We search 10 crystals of space group R-3m for a density of 5.101 g/cm³, allowing 0.200 g/cm³. The candidates are calculated one after another with LDA, using Quantum ESPRESSO 7.5.

The following table gives the known mean atomic mass for each candidate.

| candidate | mean atomic mass (u) |
|---|---|
| Mo2P2O | 53.97 |
| KYO2 | 40.00 |
| NiRu | 79.88 |
| Ca2BrN | 43.52 |
| RbKSn2O3 | 58.57 |
| Mg3ZnO4 | 25.29 |
| Al2PN | 24.74 |
| InAg | 111.34 |
| Mo2As2O | 71.55 |
| Ti3NbN4 | 36.57 |

For crystals of space group R-3m, earlier results show that mean atomic mass and density mostly rise together: a higher mean atomic mass usually means a higher density. The choice follows from this. First, Al2PN is calculated. The result is 3.552 g/cm³. The value falls short of the target, which points to a crystal with a higher mean atomic mass. KYO2 has 40.00 u, and its calculation gives 4.392 g/cm³. The linear estimate from the last two results is a mean atomic mass of about 52.88 u. Of the crystals left, Mo2P2O, at 53.97 u, is nearest, and it gives 5.169 g/cm³. Its value matches the target of 5.101 g/cm³ within the tolerance, and the search stops after three runs.